For 10 crystals of space group P4/mmm that contain oxygen, the task is to find one whose Young's modulus equals 190.91 GPa within 3.00 GPa, by calculating the Young's modulus of single candidates in MACE 0.3.16 with MACE-MPA-0+D3(BJ).

Values of volume per atom from earlier calculations are given for all candidates in the following table.

```
candidate  volume per atom (Å³)
LaLuAl2O6                  10.2
NaLaTi2O6                  11.7
TaNbTl2O6                  13.5
BaHfAl2O6                  10.6
CsZr2BiO6                  14.8
La2ZnSiO6                  11.3
NaLaZr2O6                  14.1
Na2TaNbO6                  12.6
Sr2ZrPbO6                  15.0
NaLaHf2O6                  13.6
```

The choice of candidates is guided by earlier results for crystals of space group P4/mmm that contain oxygen, in which a larger volume per atom mostly goes with a lower Young's modulus.

A first calculation for NaLaTi2O6 gave a Young's modulus of 252.55 GPa. To bring the value down, the search moved to a larger volume per atom: NaLaHf2O6, with 13.6 Å³, gave 209.05 GPa. Joining the last two results by a straight line, the target corresponds to a volume per atom of approximately 14.4 Å³. The calculation for NaLaZr2O6, the nearest remaining candidate at 14.1 Å³, gave 182.73 GPa. The search was ended without a match. On the basis of the results so far and the rule that guided the search, the wanted crystal is expected to have a volume per atom between 13.6 Å³ and 14.1 Å³, but none of the untried candidates falls in that range. The closest result was obtained for NaLaZr2O6, at 182.73 GPa.